To find the share of Sn replaced by Ge at which the volume per atom of Ca3SnO (Pm-3m) is 21.35 Å³, within 0.08 Å³, I ran a series of calculations with SevenNet-l3i5 in SevenNet. The settings open to us are 0, 33.3, 66.7 and 100 %, and no other values can be run.

At 33.3 %, the first calculation came out at 22.32 Å³.

Since the result was too high and one point alone gives no direction, I added a run at 0 %, which came out at 22.82 Å³.

From a linear estimate based on the last two runs, the target should lie near 98 %, so I went to the nearest available setting, 100 %, and got 21.30 Å³.

Since this lies within the tolerance, the search was complete after three runs.